On the biaxial strain in the (0001) plane required for a given in-plane stress of MgHgS2 (R3m)

This section seeks the biaxial strain in the (0001) plane that brings the in-plane stress of MgHgS2 (R3m) to -3.062 GPa within 0.300 GPa, using a series of PBEsol calculations in VASP 6.6.1. The set of settings at which calculations were possible is limited to -3, -1.5, +1.5 and +3 %.

At +1.5 %, the initial run yields 1.497 GPa.

The value obtained so far is too high. Since more stretching needs more tensile stress, the next run uses -1.5 %, which gives -1.493 GPa.

A straight line through the last two results reaches the target at about -3.1 %. The nearest available setting is -3 %, which gives -2.974 GPa.

This lies within the tolerance around the target of -3.062 GPa, and the search ends after three runs.